Using r2SCAN+D3(BJ) in the unnamed code, we look for the share of Se replaced by P at which PtTeSe (P3m1) has a lattice parameter a of 3.904 Å, give or take 0.001 Å. The settings we can compute are limited to 0, 11.11, 16.67 and 25 %.

To begin with, we calculate at 16.67 % and get 3.891 Å. This is below the target, and one point is not enough to show which way to move. A second run at 0 % gives 3.904 Å. We have our answer: 0 %, with a result of 3.904 Å. That took two runs.